Target: a volume per atom of 22.083 Å³ for CdZnS2 (P-4m2), within 0.020 Å³, to be reached by adjusting the biaxial strain in the (110) plane. Runs use vdW-DF-cx in SIESTA 5.4.2. We can run at -1.6, -0.8, 0, +0.8 and +1.6 %, nothing in between.

At 0 % the result is 22.001 Å³. Stretching a crystal usually gives it more volume. With the current value too low, that points to +1.6 %, which gives 22.160 Å³. The last two runs give a linear estimate of about +0.83 %. Nearest available: +0.8 %, with 22.087 Å³. Close enough to 22.083 Å³, and the search stops here.